Finding the thickness of a film with (110) faces that gives BeS (zinc blende) a target band gap

The aim is to find the thickness of a film with (110) faces at which BeS (zinc blende) has a band gap of 3.210 eV (tolerance 0.003 eV). Calculations were run with r2SCAN in GPAW 26.7.0. Structures were taken as relaxed with PBE prior to the calculations reported here. The available settings are limited to 5.2, 8.6, 12.1 and 15.5 Å.

The search begins at 8.6 Å, which yields 3.203 eV. Being too low, the first result leaves the direction open. A second run at 5.2 Å returns 2.691 eV. Reversing direction, the next calculation is at 12.1 Å. It gives 3.210 eV. That lies close enough to 3.210 eV, and the search stops after three runs.

Below is a complete list of the runs described in this section, in chronological order.

\begin{tabular}{lr}
\hline
thickness (Å) & band gap (eV) \\
\hline
8.6 & 3.203 \\
5.2 & 2.691 \\
12.1 & 3.210 \\
\hline
\end{tabular}